The question here is at which biaxial strain in the (0001) plane the in-plane stress of AlInP2 (P3m1) reaches -1.47 GPa, within 0.30 GPa. We answer it with MACE-MPA-0 calculations in MACE. The available settings are limited to -1.6, -0.8, +0.8 and +1.6 %.

At +1.6 %, the first calculation yields 2.62 GPa.

Our current value is too high, and more stretching needs more tensile stress. The search therefore moves to +0.8 %, which gives 1.35 GPa.

A straight line through the last two runs reaches the target at about -0.98 %. The nearest setting available is -0.8 %, which gives -1.41 GPa.

That is within the tolerance, so the search ends here.